# Locating the target bulk modulus in a screen of crystals of space group Cmmm that contain fluorine

Which of 10 crystals of space group Cmmm that contain fluorine has a bulk modulus of 77.1 GPa, within 2.0 GPa? We calculate the bulk modulus for one candidate at a time, with SevenNet-0 in SevenNet.

The table lists the mean nearest-neighbour distance of each candidate as obtained in earlier calculations.

| candidate | mean nearest-neighbour distance (Å) |
|---|---|
| CoNiF4 | 2.029 |
| FeCoF4 | 2.047 |
| MnFeF4 | 2.092 |
| NbSb2O7F | 1.997 |
| Na2YSe2F | 2.589 |
| NiAgF4 | 2.046 |
| FeNiF4 | 2.019 |
| Na2YS2F | 2.498 |
| CoPdF4 | 2.055 |
| MgZnF4 | 2.028 |

For crystals of space group Cmmm that contain fluorine, earlier results link a larger mean nearest-neighbour distance mostly to a lower bulk modulus. The next candidate is chosen accordingly.

Run 1, CoNiF4: 92.2 GPa. Above target. The next candidate, MnFeF4, has a larger mean nearest-neighbour distance of 2.092 Å and gives 80.0 GPa. The result is above the target, so the next candidate has a larger mean nearest-neighbour distance. Na2YS2F, at 2.498 Å, gives 53.5 GPa. The search has ended without a match. The results so far and the search rule put the wanted mean nearest-neighbour distance between 2.092 Å and 2.498 Å, but no untried candidate falls in that range. The closest result came from MnFeF4, with 80.0 GPa.